Question: which of 11 crystals of space group Pm that contain selenium has a formation energy of -0.52 eV/atom, within 0.02 eV/atom? The formation energy is calculated for one candidate at a time with PBE in VASP. Earlier calculations give the following mean nearest-neighbour distance for the candidates.

| candidate | mean nearest-neighbour distance (Å) |
|---|---|
| TiSbTe2Se2 | 2.6806 |
| MgZn2CdSe4 | 2.5188 |
| BiSbTe2Se | 2.9538 |
| MgCd3SeS3 | 2.5397 |
| Zn3GeTeSe2S | 2.4854 |
| ZnHg5Se5S | 2.6128 |
| MgZn3TeSe2S | 2.4831 |
| Zn7HgSe7S | 2.4657 |
| Zn4Te2SeS | 2.4731 |
| Hg4Te2SeS | 2.6972 |
| MgZnCd8Se10 | 2.6330 |

Among crystals of space group Pm that contain selenium, those with a larger mean nearest-neighbour distance have mostly had a higher formation energy in earlier results. The choice follows this trend.

The first candidate, BiSbTe2Se, gives -0.23 eV/atom. A smaller mean nearest-neighbour distance should lower the result. Candidate TiSbTe2Se2 (2.6806 Å) gives -0.49 eV/atom. From a linear estimate the target lies at a mean nearest-neighbour distance of about 2.6491 Å. MgZnCd8Se10, with 2.6330 Å, comes nearest of those left and gives -0.68 eV/atom. No crystal found. The results and the search rule place the mean nearest-neighbour distance of the wanted crystal between 2.6330 Å and 2.6806 Å. None of the remaining untried candidates lies in that interval. Nearest value: -0.49 eV/atom, for TiSbTe2Se2.